Finding the uniaxial strain along z that gives BeTe (zinc blende) a specified shortest interatomic distance

At which uniaxial strain along z does the shortest interatomic distance of BeTe (zinc blende) come to 2.451 Å, within 0.002 Å? Calculations with PBEsol, carried out in the unnamed code, are used to answer this. A run may be performed at each of the settings -3, -2, -1.5, -1, -0.5, 0, +0.5, +1, +1.5, +2, +2.5 and +3 %, but at no other setting.

A first run is made at 0 %. It gives 2.427 Å. With the value too low, the choice of the next setting follows from physics: stretching a crystal usually moves its atoms apart. The run at +3 % gives 2.451 Å. The target is thus met within the tolerance, and the search concludes after two runs.